**The transverse speed of sound of crystals that contain gallium and the search for a specified value**

Calculations with r2SCAN, performed in VASP 6.6.1 for one candidate at a time, are used to find which of 11 crystals that contain gallium has a transverse speed of sound of 2.96 km/s to within 0.08 km/s.

Known values of the mean atomic mass are listed for each candidate in the table below.

```json
[
  {"candidate": "GaB2PN2 (P3m1)", "mean atomic mass (u)": 25.06},
  {"candidate": "Ga3As2P (I-4m2)", "mean atomic mass (u)": 65.00},
  {"candidate": "Ga4SbP3 (Amm2)", "mean atomic mass (u)": 61.70},
  {"candidate": "Ga2InAs3 (P3m1)", "mean atomic mass (u)": 79.84},
  {"candidate": "Ga3AlN4 (P-43m)", "mean atomic mass (u)": 36.52},
  {"candidate": "Al2GaInP4 (P-4m2)", "mean atomic mass (u)": 45.30},
  {"candidate": "AlGaCu2O4 (P-3m1)", "mean atomic mass (u)": 35.97},
  {"candidate": "AlGa3Sb4 (Cm)", "mean atomic mass (u)": 90.40},
  {"candidate": "Ga4SbAs2P (P-42m)", "mean atomic mass (u)": 72.68},
  {"candidate": "AlGa3O6 (R3)", "mean atomic mass (u)": 33.21},
  {"candidate": "AlGaSbAs (Pm)", "mean atomic mass (u)": 73.35}
]
```

Earlier results for crystals that contain gallium show that those with a higher mean atomic mass mostly have a lower transverse speed of sound. This guides the choice of candidates. Ga3AlN4 is calculated first. Its transverse speed of sound is 4.61 km/s. This is too high, so a crystal with a higher mean atomic mass is taken next. The choice is Ga2InAs3, with a mean atomic mass of 79.84 u, and it gives 2.66 km/s. A linear estimate from the two latest results gives a mean atomic mass of approximately 73.18 u. Of the candidates not yet calculated, AlGaSbAs lies nearest at 73.35 u, and it yields 2.86 km/s. According to a linear estimate based on the last two results, the target corresponds to a mean atomic mass of about 70.10 u. Ga4SbAs2P, at 72.68 u, is the closest candidate remaining and gives 2.98 km/s. The search among the crystals is therefore complete, with this crystal meeting the target of 2.96 km/s.